Selecting from crystals that contain nitrogen by band gap

The task is to find, among 13 crystals that contain nitrogen, the one with a band gap of 1.837 eV within 0.090 eV. Calculations with LDA in GPAW treat the candidates one by one. Earlier calculations provide the mean nearest-neighbour distance of every candidate. The table shows these values.

<table>
<tr><th>candidate</th><th>structure</th><th>mean nearest-neighbour distance (Å)</th></tr>
<tr><td>Be2SiSnN4</td><td>I-4</td><td>1.80</td></tr>
<tr><td>TiMo3N4</td><td>P-3m1</td><td>2.12</td></tr>
<tr><td>ScInN2</td><td>P4/nmm</td><td>2.21</td></tr>
<tr><td>In6SbAs3N2</td><td>P3m1</td><td>2.39</td></tr>
<tr><td>Al2GaInN4</td><td>I-4</td><td>1.92</td></tr>
<tr><td>Ta2VN3</td><td>P-6</td><td>2.03</td></tr>
<tr><td>LaLuN2</td><td>P4/mmm</td><td>2.49</td></tr>
<tr><td>InH2N</td><td>P3m1</td><td>1.39</td></tr>
<tr><td>Sr3CaZn2N4</td><td>Amm2</td><td>2.06</td></tr>
<tr><td>AlGaIn2N4</td><td>P-42m</td><td>1.97</td></tr>
<tr><td>GaN</td><td>zinc blende</td><td>1.96</td></tr>
<tr><td>HfTi2N3</td><td>I4/mmm</td><td>2.07</td></tr>
<tr><td>ScInN2</td><td>P3m1</td><td>2.09</td></tr>
</table>

Among crystals that contain nitrogen, a larger mean nearest-neighbour distance mostly goes with a smaller band gap, according to earlier results. The search uses this to choose candidates.

HfTi2N3 comes first and gives 0.000 eV. Too low. A candidate with a smaller mean nearest-neighbour distance follows, namely Be2SiSnN4 at 1.80 Å, and yields 3.121 eV. By a linear estimate, the target corresponds to a mean nearest-neighbour distance of about 1.91 Å. Of the candidates left, Al2GaInN4 with 1.92 Å comes closest and returns 2.248 eV. A straight line through the last two results puts the target at a mean nearest-neighbour distance of about 1.98 Å. Among the remaining candidates, AlGaIn2N4 comes nearest (1.97 Å) and gives 0.950 eV. The value is too low, so GaN, with a smaller mean nearest-neighbour distance of 1.96 Å, comes next and gives 1.838 eV. The search ends here, after five runs, with this crystal as the answer.